Calculations with PBE in the unnamed code were performed for one candidate at a time, in order to identify among 13 crystals of two elements one whose density is 20.03 g/cm³, within 0.60 g/cm³.

The following table gives the known mean atomic mass of every candidate.

| candidate | structure | mean atomic mass (u) |
|---|---|---|
| Rh4Ir | I4/m | 120.77 |
| NiH3 | Cu3Au type | 15.43 |
| AgOs2 | I4/mmm | 162.78 |
| CsAg2 | F-43m | 116.22 |
| SiCl5 | P6/mmm | 34.22 |
| Sc4Ta | P6/mmm | 72.15 |
| TlOs3 | Cu3Au type | 193.77 |
| Hf3H8 | P6/mmm | 49.41 |
| Hf5S3 | P-6m2 | 123.58 |
| TiW4 | P6_3/mmc | 156.65 |
| BiAs2 | cubic Laves | 119.61 |
| Al2Co | F-43m | 37.63 |
| Na4Hg | P-6m2 | 58.51 |

The selection was guided by earlier results for crystals of two elements, in which a higher mean atomic mass is mostly accompanied by a higher density. The search was begun with BiAs2, for which 8.55 g/cm³ was obtained. As the value fell short of the target, TlOs3, whose mean atomic mass is higher at 193.77 u, was calculated next and gave 19.82 g/cm³. This crystal is thus the one that was looked for, and no further candidates were calculated.